Question: at which biaxial strain in the (100) plane does the strain normal to the plane of HfTiMo2Si8 (Pm) reach -1.547 %, within 0.200 %? Calculations with PBEsol in the unnamed plane-wave code are used to answer it. For this search, runs are limited to -1.6, -0.8, +0.8 and +1.6 %.

The first run, at -1.6 %, gives 1.743 %. The current value is too high. Since a crystal that is stretched in a plane usually gets thinner across it, the next run moves to -0.8 %, which gives 0.811 %. A straight line through the two latest results gives about +1.22 %. The nearest setting that can be used is +1.6 %. It gives -1.444 %. With this result inside the tolerance of the target, the search is complete.